## NbPS4 (I-4): finding the biaxial strain in the (001) plane for a given density

We seek the biaxial strain in the (001) plane at which NbPS4 (I-4) has a density of 2.726 g/cm³ (tolerance 0.005 g/cm³). The density is calculated with r2SCAN, using the unnamed plane-wave code. Only -2, -1, 0, +1 and +2 % may be used as settings for the runs.

The first run, at -2 %, gives 2.751 g/cm³. At present the value is too high. It is known that stretching a crystal usually lowers its density, so the search moves to 0 %. This gives 2.700 g/cm³. A linear estimate from the last two runs puts the target near -1.0 %. We take the closest setting, -1 %, and obtain 2.725 g/cm³. That is close enough to the target, so we stop here.